I searched for the pressure at which the minimum direct gap of ZnHgS2 (P3m1) comes to 1.52 eV, with a tolerance of 0.01 eV, running HSE06@PBE in GPAW 26.7.0. I took the crystal structures from an earlier relaxation with PBEsol and did not relax them again. My runs are limited to 0, 1, 2 and 3 GPa, with nothing in between.

At 0 GPa the first calculation gives 1.45 eV.

A run at one limit of the range gave a value that is too low. The search can only move inward from there. Next comes 1 GPa, with a result of 1.49 eV.

A linear estimate from the last two runs gives roughly 1.8 GPa, so the next run was at 2 GPa, the closest I can do, with 1.52 eV.

That falls inside the tolerance, and the search took three runs in total.